The question is which biaxial strain in the (010) plane gives SiGeO4 (C2) a minimum direct gap of 3.5 eV, allowing 0.1 eV. It is settled by PBE calculations in Quantum ESPRESSO. Runs exist for 0, +1, +2 and +3 % only.

The search begins at 0 %, with a result of 4.0 eV.

Too high a value at the very first setting, which lies at one end of the range, leaves settings on one side only. Of these, +2 % is tried next and gives 3.7 eV.

Drawing a straight line through the two latest results puts the target near +3.3 %. At +3 %, the nearest setting, the result is 3.5 eV.

With that, the result lies within the tolerance, and the search stops after three runs.